Goal: among 11 indium-doped crystals, find one with a change in volume per atom of 4.687 % within 0.100 %. Each candidate is calculated in turn with PET-OMat-S using UPET.

Earlier calculations give the distance to the site's neighbours of each candidate:

```
candidate   crystal structure                      defect  mean distance to neighbours (Å)
MgZn4BeSe6               P3m1  In-doped, cell of 36 atoms                             2.65
CaNiGe                 P4/nmm  In-doped, cell of 24 atoms                             2.69
LaNbSi2O8               I-4m2  In-doped, cell of 36 atoms                             2.01
Ni2SiGe                P2_1/m  In-doped, cell of 32 atoms                             2.56
SnSe                rock salt  In-doped, cell of 32 atoms                             3.04
Si3Ge3N8                  P-6  In-doped, cell of 28 atoms                             2.05
HfTe2                   Fd-3m  In-doped, cell of 48 atoms                             3.01
Ba2ZrHfO6              P4/mmm  In-doped, cell of 40 atoms                             2.18
AgSnSe2                  R-3m  In-doped, cell of 28 atoms                             2.85
CoSi                    P2_13  In-doped, cell of 32 atoms                             2.65
BaCu3O4                  Cmmm  In-doped, cell of 32 atoms                             2.07
```

Among indium-doped crystals, earlier results show that a larger distance to the site's neighbours mostly goes with a smaller change in volume per atom, and the choice follows this. For In-doped CoSi, the first candidate, the change in volume per atom is 2.919 %. Since the result falls short of the target, In-doped BaCu3O4 follows, with a smaller distance to the site's neighbours of 2.07 Å, and yields 1.822 %. The result for In-doped BaCu3O4 moved away from the target, against the rule of thumb, so distance to the site's neighbours is not all that counts. The search goes on. With the value too low, In-doped LaNbSi2O8 is tried next for its smaller distance to the site's neighbours of 2.01 Å. Result: 4.664 %. With a result matching 4.687 %, this crystal is the one looked for. It took three runs.